InFe (P6/mmm): setting the volume per atom by changing the share of In replaced by Pb

The target is a volume per atom of 20.57 Å³ for InFe (P6/mmm), with a tolerance of 0.10 Å³. The share of In replaced by Pb is varied, and each setting is calculated with r2SCAN in the unnamed plane-wave code. Only the values 0, 16.7, 50, 83.3 and 100 % can be sampled in the calculations.

At 0 %, the first run gives 18.59 Å³. Run one used the outermost setting, and the value came out too low. The remaining settings are all on one side. The search moved to 50 %. This run gave 19.40 Å³. The last step went the right way but not far enough. The next run is at 83.3 %, further on, and gives 20.19 Å³. A straight line through the last two runs reaches the target at about 99 %. The nearest available setting is 100 %, which gives 20.56 Å³. The result is within the tolerance, so the search stops. In total we made four runs.